## Finding the biaxial strain in the (111) plane that gives AlN (zinc blende) a chosen minimum direct gap

The aim is to set the biaxial strain in the (111) plane so that AlN (zinc blende) reaches a minimum direct gap of 6.01 eV, to within 0.03 eV. Calculations with PBE0 in VASP 6.6.1 are used for this. The calculations used structures already relaxed with a different method, PBE. We can only run the calculations at -2, -1, 0, +1 and +2 %.

We start at -2 %. The result is 6.25 eV. Starting at an extreme setting gave a value that was too high. Only one direction is now open. The next run uses 0 % and returns 6.03 eV. This is within the tolerance, so the search ends.